Calculations with SevenNet-l3i5 in SevenNet locate the biaxial strain in the (001) plane that brings the in-plane stress of BaTiGe (P4/nmm) to −0.6 GPa, within 0.1 GPa. Values exist only at -1.6, -0.8, +0.8 and +1.6 %, with no intermediate settings.

A first calculation at +0.8 % yields 0.4 GPa. The result is too high, and because more stretching needs more tensile stress, the correction points toward −1.6 %. The run there gives −0.9 GPa. A linear estimate places the target at about −1.05 %. The run at the nearest setting, −0.8 %, yields −0.4 GPa. Between the neighbouring settings −1.6 % and −0.8 %, the result passes −0.6 GPa, but neither setting comes within the tolerance. −0.8 % comes closest, with −0.4 GPa. A linear estimate puts the target at about −1.12 %.